The question is at which biaxial strain in the (10-10) plane the mean nearest-neighbour distance of Nb2AlN (P6_3/mmc) reaches 2.357 Å, within 0.002 Å. I answered it with MACE-MPA-0 calculations in MACE. The runs are limited to -2.4, -1.2, +1.2 and +2.4 %.

I started at -1.2 %. That gives 2.327 Å. The current value is too low. The relevant fact here is that stretching a crystal usually moves its atoms apart. Following it, the next setting is +2.4 %. That run gives 2.357 Å. That is close enough to the target of 2.357 Å, and I stopped there.